This search runs through 8 sheets that contain tungsten, one calculation at a time, until one has an ionisation energy of 5.10 eV, within 0.05 eV. All calculations use PBE0@PBE in GPAW 26.7.0. These calculations start from structures that had already been relaxed, using rev-vdW-DF2 rather than the method applied here.

Earlier calculations already provide the band gap of each candidate, as listed below.

| candidate | form | band gap (eV) |
|---|---|---|
| W2SeS3 | 4 layers | 2.189 |
| WMoTe2Se2 | single layer | 2.397 |
| WTe2 | 3 layers | 1.952 |
| WS2 | 3 layers | 2.409 |
| WO2 | turned 180°, O over W | 2.723 |
| WSe2 | 2 layers | 2.496 |
| WMoS4 | single layer | 2.999 |
| WMoTe4 | single layer | 2.257 |

Previous results for sheets that contain tungsten point to a pattern. Those with a larger band gap tend to have a higher ionisation energy, and this pattern steers the search.

1. The calculation for WSe2, the first candidate, gives 5.59 eV.
2. To bring the value down toward the target, we take WMoTe4, with a smaller band gap of 2.257 eV. Its result is 5.26 eV.
3. Joining the last two results with a straight line points to a band gap near 2.141 eV. The closest remaining candidate is W2SeS3, at 2.189 eV, which yields 5.37 eV.
4. The result for W2SeS3 moved away from the target, against the rule of thumb, so the band gap is not all that counts. The search goes on. To bring the value down toward the target, we take WTe2, with a smaller band gap of 1.952 eV. Its result is 5.13 eV.

This is close enough to the target of 5.10 eV, so this crystal is the one the search was looking for, found after four runs.